### Selecting one of the crystals that contain oxygen by band gap

Among 11 crystals that contain oxygen, I searched for one with a band gap within 0.100 eV of 1.548 eV, calculating the candidates one at a time with PBE+D3(BJ) in the unnamed plane-wave code.

Earlier calculations give the formation energy of all candidates, as listed below.

```
candidate         formation energy (eV/atom)
MgZnH4O4 (C2/m)                       -1.472
PbGeO3 (Cmcm)                         -1.382
VWMo2SO7 (Cm)                         -1.785
MoSO (P4/nmm)                         -0.891
HfO2 (P4_2/nmc)                       -3.483
CrMoSO5 (Pm)                          -1.509
Nb2Mo2O11 (R-3m)                      -2.270
Mo2S3O3 (Cmm2)                        -0.989
SiPbO3 (Cmcm)                         -1.857
CoNiO4 (P2/m)                         -0.777
ZrCdBr2O2 (P4mm)                      -1.958
```

For crystals that contain oxygen, earlier results indicate that a higher formation energy mostly goes with a smaller value of band gap, and I chose the candidates with this in mind.

My first calculation was for MgZnH4O4. The result is 3.044 eV. Too high, so I looked for a higher formation energy and took CoNiO4 (-0.777 eV/atom). The result is 0.000 eV. A straight line through the last two results puts the target at a formation energy of about -1.130 eV/atom. Of the remaining candidates, Mo2S3O3 comes closest (-0.989 eV/atom), and it gives 0.000 eV. The result lies below the target, so the next candidate was PbGeO3, with a lower formation energy of -1.382 eV/atom. Its result is 1.606 eV. This crystal is the one I was looking for.